Using Quantum ESPRESSO and PBE, the electronic permittivity of 9 crystals of space group P-3m1 is calculated candidate by candidate until one reaches 2.8 within 0.3.

From earlier calculations we already have the band gap for every candidate:

<table>
<tr><th>candidate</th><th>band gap (eV)</th></tr>
<tr><td>Y2O3</td><td>4.18</td></tr>
<tr><td>Rb2HfF6</td><td>7.06</td></tr>
<tr><td>MgBe2P2</td><td>0.68</td></tr>
<tr><td>Hf2SN2</td><td>0.96</td></tr>
<tr><td>Cs3Sb2I9</td><td>1.55</td></tr>
<tr><td>CaMg2Sb2</td><td>0.81</td></tr>
<tr><td>Li2ZrN2</td><td>1.72</td></tr>
<tr><td>Rb3BrCl2</td><td>4.45</td></tr>
<tr><td>KTlCl2</td><td>3.70</td></tr>
</table>

For crystals of space group P-3m1, a larger band gap mostly goes with a lower electronic permittivity, as earlier results show. We use this to choose.

We begin with Rb2HfF6 and obtain 2.1. To bring the value up, the next candidate has a smaller band gap: Rb3BrCl2 (4.45 eV). It returns 2.7. Here we have found the crystal in question, and no further run is needed.